Selecting among crystals that contain tungsten by density

We look among 12 crystals that contain tungsten for one with a density of 13.263 g/cm³, to within 0.200 g/cm³. Each candidate is calculated separately with PET-OMat-S in UPET 0.3.1. We already have the mean atomic mass for all candidates, as listed here.

| candidate | structure | mean atomic mass (u) |
|---|---|---|
| TaW3Si7Ge | Cm | 83 |
| Cu8W | I4/mmm | 77 |
| AlWMo2 | P2/m | 101 |
| Fe5W3 | Im-3m | 104 |
| Ni2W | I4/mmm | 100 |
| Nb5V4W | P4/mmm | 85 |
| TiCo4Ir2W | Amm2 | 106 |
| TiNiWMo | F-43m | 97 |
| V2WCN2 | Amm2 | 54 |
| Nb3Co6NiW3 | Cm | 96 |
| TiNb5W2C4 | Pm | 77 |
| CrW3O12 | P4 | 50 |

For crystals that contain tungsten, previous results indicate that the density mostly rises with the mean atomic mass: a higher mean atomic mass tends to mean a higher density. The choice of candidate follows this trend.

The first candidate is TiNiWMo, and its density comes out at 10.897 g/cm³.

The result falls short, so we pick TiCo4Ir2W, with a higher mean atomic mass of 106 u. Its result is 13.909 g/cm³.

A straight line through the last two results suggests a mean atomic mass near 104 u. Fe5W3, at 104 u, is the nearest remaining candidate and yields 13.219 g/cm³.

This crystal meets the target of 13.263 g/cm³ within the tolerance, so it is the one we were looking for, found after three runs.